The question was which of 8 sheets that contain oxygen had an electron affinity of 2.576 eV, within 0.070 eV. We calculated the electron affinity one candidate at a time, with LDA in GPAW. A prior relaxation with r2SCAN+rVV10 supplied the crystal structures. The band gap of every candidate was already known from earlier calculations. Here they are.

```
candidate          form  band gap (eV)
HfSnO3         2 layers           2.45
SnO        single layer           2.52
PbO        single layer           2.64
MoO3           2 layers           1.77
GeO            5 layers           0.95
B2O3           4 layers           4.47
CdH2O2         2 layers           1.89
SnPHO3     single layer           4.01
```

Among sheets that contain oxygen, a larger band gap had mostly gone with a smaller electron affinity in earlier results. We used this to choose.

SnPHO3 was calculated first. The electron affinity was 2.166 eV. This was too low. We picked PbO, with a smaller band gap of 2.64 eV. The result was 2.463 eV. A linear estimate placed the target at a band gap of about 2.12 eV. Among the remaining crystals, CdH2O2 was closest at 1.89 eV. It came out at 2.588 eV. This crystal met the target of 2.576 eV. The search ended.